Out of 9 crystals of two elements, we want the one with a transverse speed of sound of 3.142 km/s within 0.100 km/s. The transverse speed of sound comes from PET-OMat-S calculations in UPET, done candidate by candidate. The candidates and their known mean atomic mass are listed in the table below.

\begin{tabular}{lr}
\hline
candidate & mean atomic mass (u) \\
\hline
TaNi3 (I4/mmm) & 89 \\
NbAg4 (I4/m) & 105 \\
Mn2Pt (Immm) & 102 \\
Cr6C5 (C2/m) & 34 \\
Ni2Pd (C2/c) & 75 \\
Nb3Co (Pm-3n) & 84 \\
AlRh (R-3m) & 65 \\
Si7C (P-4m2) & 26 \\
Si3Sb4 (P-43m) & 82 \\
\hline
\end{tabular}

Among crystals of two elements, a higher mean atomic mass mostly goes with a lower transverse speed of sound, according to earlier results. This tells us where to look first.

1. The first candidate is NbAg4. Its transverse speed of sound comes out as 1.667 km/s.
2. The result is below the target. We move to a lower mean atomic mass and pick Ni2Pd (75 u), which gives 2.563 km/s.
3. A straight line through the last two results puts the target at a mean atomic mass of about 56 u. Of the candidates left, AlRh comes nearest (65 u), and it gives 3.124 km/s.

This is within the tolerance, so the search ends with this crystal after three runs.